Among 12 crystals of space group Pm, we look for a Debye temperature of 441.4 K. A deviation of up to 10.0 K is accepted. Candidates are calculated one by one with PET-OMat-S, using UPET. We already know the volume per atom of every candidate from earlier calculations. Here they are.

```
candidate    volume per atom (Å³)
Fe3NiSb7As                  20.09
CoPtIr2Si4                  14.13
Ni3PdSi4                    12.87
Co2PdPtGe4                  15.06
CoNiRhRu                    12.61
Si7Ge                       20.77
Hf3Nb2Mo3N8                 11.13
Cr2Pd3Pt5                   14.96
Sc3AlGa4As8                 25.79
YScGa2N4                    13.95
PdIr3Si3Ge                  15.07
Nb2W3C2N3                   10.75
```

Earlier results for crystals of space group Pm show that a larger volume per atom mostly goes with a lower Debye temperature. This guides the choice. We calculate Nb2W3C2N3 first. It gives 647.5 K. This is too high. So the next crystal should have a larger volume per atom. We take Fe3NiSb7As, with volume per atom 20.09 Å³. It gives 302.8 K. A straight line through the last two results puts the target at a volume per atom of about 16.33 Å³. Of the remaining candidates, PdIr3Si3Ge comes nearest (15.07 Å³). It gives 346.4 K. Too low. We move to a smaller volume per atom and pick CoNiRhRu, whose volume per atom is 12.61 Å³. This gives 449.5 K. That matches the target. The search stops here.